The question is which of 8 crystals that contain mercury reaches a basal-plane lattice thermal conductivity at 300 K of 0.88 W/(m K), to within 0.08 W/(m K). Each candidate is calculated in turn using PET-OMat-S+D3(BJ) in UPET.

The following table gives the known mean atomic mass of each candidate.

| candidate | structure | mean atomic mass (u) |
|---|---|---|
| Cu2HgGeTe4 | I-42m | 114 |
| Zn3HgSeS3 | R3m | 71 |
| Zn2HgS3 | R3m | 71 |
| Rb2HgO2 | I4/mmm | 81 |
| Zn2HgTe2Se | I-4m2 | 111 |
| AlAgHg2Te4 | I-42m | 131 |
| TlAgHg2Te4 | I-42m | 153 |
| HgO | P3_221 | 108 |

Earlier results for crystals that contain mercury show that those with a higher mean atomic mass mostly have a lower basal-plane lattice thermal conductivity at 300 K. This was used to guide the choice of the next candidate.

The first calculation, for HgO, gives 1.19 W/(m K). The result is above the target, so we choose a crystal with a higher mean atomic mass, namely Cu2HgGeTe4 (114 u). It gives 2.24 W/(m K). Contrary to the rule of thumb, the result for Cu2HgGeTe4 is further from the target. This means the mean atomic mass is not all that counts, and another candidate is needed. Since the value is too high, the next candidate is TlAgHg2Te4, with a higher mean atomic mass of 153 u. Its result is 0.83 W/(m K). This crystal meets the target within the tolerance, which ended the search after three runs.